**Finding the biaxial strain in the (0001) plane at which Si (P6_3/mmc) reaches a given minimum optical phonon frequency**

At which biaxial strain in the (0001) plane does the minimum optical phonon frequency of Si (P6_3/mmc) reach 184 cm⁻¹, within 1 cm⁻¹? Calculations with EDIP in LAMMPS 22 Jul 2025 answer this. The calculations are limited to 0, +1.5, +3 and +4.5 %.

At 0 %, the starting value is 187 cm⁻¹. Since the first run was already at an end of the range and came out too high, all remaining settings lie on one side. +1.5 % is next and gives 184 cm⁻¹. That matches 184 cm⁻¹ within tolerance, so the search stops here, after two runs.